### Strain along [1-100] under uniaxial stress needed to reach a target minimum direct gap in Zn2Cd3Se2S3 (R3m)

For Zn2Cd3Se2S3 (R3m), the question is which strain along [1-100] under uniaxial stress gives a minimum direct gap of 1.07 eV, within 0.01 eV. Calculations with LDA, run in SIESTA, are used to answer it. Before these calculations, the structures had been relaxed with another method, PBEsol. Keep in mind that runs exist only for -4.5, -3, -1.5 and 0 %, so the answer must be one of these settings.

At 0 %, the starting point, the result is 1.12 eV.

The search began at one boundary of the settings, where the value proved too high. Moving to the only side left, it tries −1.5 % and finds 1.07 eV.

The value is within the tolerance, which completes the search after two runs.